A search over the share of Si replaced by Pb for a desired density in SiSn (Cm)

Calculations with PET-OMat-S in UPET are used to find the share of Si replaced by Pb at which the density of SiSn (Cm) matches 5.8 g/cm³, with a tolerance of 0.1 g/cm³. Runs were possible at 0, 25, 50, 75 and 100 % only, and the discussion below is confined to these settings.

As a starting point, the calculation at 75 % gives 6.3 g/cm³.

As the value exceeds the target and the direction of change is not yet known, a second run is carried out at 50 %. It gives 5.8 g/cm³. With this result, the target of 5.8 g/cm³ is met within the tolerance, and the search concludes after two runs.